**Search among crystals that contain phosphorus for a target density**

Among 9 crystals that contain phosphorus, one with a density of 3.74 g/cm³, within 0.07 g/cm³, is sought. The density is calculated for one candidate after another with r2SCAN in VASP 6.6.1. For every candidate, the mean atomic mass is already available, as listed below.

```json
[
  {"candidate": "Ga2In3P5", "structure": "I-4m2", "mean atomic mass (u)": 63.9},
  {"candidate": "AlIn7Sb3As2P3", "structure": "Pm", "mean atomic mass (u)": 89.9},
  {"candidate": "BaMg2P2", "structure": "I4/mmm", "mean atomic mass (u)": 49.6},
  {"candidate": "Na3AlP2", "structure": "Ibam", "mean atomic mass (u)": 26.3},
  {"candidate": "Ag3PS4", "structure": "Pmn2_1", "mean atomic mass (u)": 60.4},
  {"candidate": "GaIn4Sb4P", "structure": "Cm", "mean atomic mass (u)": 104.7},
  {"candidate": "Al2Ga4As3P3", "structure": "Pm", "mean atomic mass (u)": 54.2},
  {"candidate": "Al4Sb2AsP", "structure": "Pmm2", "mean atomic mass (u)": 57.2},
  {"candidate": "Be2SiGeAs2P2", "structure": "P1", "mean atomic mass (u)": 41.3}
]
```

For crystals that contain phosphorus, a higher mean atomic mass has mostly been found together with a higher density. The next candidate is chosen on this basis.

BaMg2P2 is calculated first and yields 3.43 g/cm³. As the value is too low, Al4Sb2AsP is calculated next, its mean atomic mass being higher at 57.2 u. The result is 3.74 g/cm³. The target is met by this crystal, so no further candidates are examined.